This section asks which pressure gives YNbO4 (Cmmm) a volume per atom of 12.525 Å³, within 0.040 Å³. Each run is an r2SCAN calculation in VASP. Runs can be carried out at 0, 3, 6 and 12 GPa but not in between or beyond these settings.

The search begins at 0 GPa, with a result of 13.253 Å³. So far the value is too high. Since pressure lowers the volume per atom, the next run moves to the side that this points to, with 6 GPa, and gives 12.846 Å³. A straight line through the last two runs reaches the target at about 10.7 GPa. The nearest available setting is 12 GPa, which gives 12.500 Å³. This is close enough to the target of 12.525 Å³, within the tolerance, and the search ends after three runs.